## Strain along [001] under uniaxial stress and the mean nearest-neighbour distance of Zr2HfTiO8 (C222)

Target: a mean nearest-neighbour distance of 2.0233 Å ± 0.0004 Å for Zr2HfTiO8 (C222). Setting varied: strain along [001] under uniaxial stress. Method: PET-OMat-S in UPET. Runs are available only at -1.6, -0.8, 0, +0.8 and +1.6 %.

We begin at 0 % and obtain 2.0248 Å.
The result so far is too high. Since stretching a crystal usually moves its atoms apart, the next run uses −0.8 %, which gives 2.0231 Å.
The result matches the target of 2.0233 Å within the tolerance, so the search stops after two runs.
The exact target of 2.0233 Å would lie near −0.706 %, judging by interpolation between runs.